### The volume per atom of TaP (WC type) as a function of biaxial strain in the (11-20) plane

For TaP (WC type), we need the biaxial strain in the (11-20) plane at which its volume per atom comes to 15.570 Å³ within 0.020 Å³. We find it with r2SCAN runs in GPAW. Only the settings -2.25, -1.5, -0.75 and 0 % are available for runs.

The first run, at 0 %, gives 15.842 Å³. So far the result is too high. Given that stretching a crystal usually gives it more volume, -1.5 % is the natural next step, and it gives 15.583 Å³. The target of 15.570 Å³ is thus met within the tolerance after two runs.